**Screening crystals with the rock-salt structure for a target transverse speed of sound**

The task is to find, among 8 crystals with the rock-salt structure, one whose transverse speed of sound is 2.685 km/s within 0.100 km/s. Calculations use rVV10 in VASP 6.6.1, one crystal at a time.

Known volume per atom of the candidates, from earlier calculations, is listed below.

```
candidate,volume per atom (Å³)
GeSe,23.7
HfC,12.8
ThN,17.8
VC,9.2
ZrC,13.3
LaN,19.1
TaC,11.5
TiC,10.3
```

The choice is guided by earlier results for crystals with the rock-salt structure: where the volume per atom is larger, the transverse speed of sound is mostly lower.

First: TaC, with a transverse speed of sound of 3.835 km/s.

That is too high, so a crystal with a larger volume per atom is next: ThN, at 17.8 Å³. It gives 2.750 km/s.

This is the crystal that was sought, and the search ends.